This search covers 10 nitrogen interstitials. It looks for a defect formation energy of −3.6 eV, within 0.3 eV. Each run is a PET-OMat-S calculation in UPET for a single candidate. Earlier calculations give the maximum shift of a host atom for every candidate. The table lists them.

\begin{tabular}{lrrr}
\hline
candidate & crystal structure & defect & max. shift of a host atom (Å) \\
\hline
YS & rock salt & N interstitial, cell of 33 atoms & 0.363 \\
Ir & fcc & N interstitial, cell of 28 atoms & 0.215 \\
Li2SnN2 & P-3m1 & N interstitial, cell of 31 atoms & 0.488 \\
Hf3N2 & R-3m & N interstitial, cell of 36 atoms & 0.065 \\
TiNbC & P3m1 & N interstitial, cell of 28 atoms & 0.181 \\
Zr3Si3N8 & R3 & N interstitial, cell of 29 atoms & 0.300 \\
Zr3Ti2N5 & R-3m & N interstitial, cell of 41 atoms & 0.658 \\
LaIn2N3 & P-3m1 & N interstitial, cell of 25 atoms & 0.385 \\
ZrRe2 & P6\_3/mmc & N interstitial, cell of 37 atoms & 0.304 \\
Ge2SiN4 & I-42d & N interstitial, cell of 29 atoms & 0.571 \\
\hline
\end{tabular}

Among nitrogen interstitials, a larger maximum shift of a host atom mostly goes with a higher defect formation energy. Earlier results show this. The search uses it as a guide.

The first calculation is for the N interstitial in YS. The result is −0.5 eV. Since the value is too high, the N interstitial in TiNbC follows. Its maximum shift of a host atom of 0.181 Å is smaller. The calculation gives −3.1 eV. The value lies above the target. So the next candidate should have a smaller maximum shift of a host atom. The N interstitial in Hf3N2 is chosen, at 0.065 Å. Its result is −3.5 eV. The tolerance is met. This crystal is the result of the search.